### Target band gap of ZrHf2O6 (P-3m1): determination of the pressure

At which pressure does the band gap of ZrHf2O6 (P-3m1) reach 3.58 eV, within 0.01 eV? Calculations with optB88-vdW in SIESTA 5.4.2 answer this. Structures had been relaxed with PBEsol before these calculations. Settings other than 0, 2.5, 5 and 10 GPa are not available.

The search begins at 0 GPa, giving 3.53 eV.

The first run used an extreme setting and gave a value that is too low, which leaves settings on one side only. The next is 2.5 GPa, giving 3.55 eV.

By a straight line through the last two results, the target lies at about 6.3 GPa. Run at the nearest setting, 5 GPa: 3.58 eV.

The target 3.58 eV is met within the tolerance, which ends the search after three runs.